Using SIESTA 5.4.2 at the PW91 level, we search for the share of Lu replaced by Ti that brings the density of states near the Fermi level of LuN (rock salt) to 0.31 states/eV per atom within 0.02 states/eV per atom. Geometry relaxation had been carried out with PBEsol before these calculations. Within this study, simulations are restricted to 0, 50, 75 and 100 %.

The first run, at 75 %, gives 0.38 states/eV per atom. The value exceeds the target. Since a single run gives no direction, we try 0 % next, obtaining 0.05 states/eV per atom. Following a straight line through the latest pair of runs points to roughly 59 %. The calculation at 50 % returns 0.31 states/eV per atom. Since this matches the target of 0.31 states/eV per atom within the tolerance, no further runs are needed.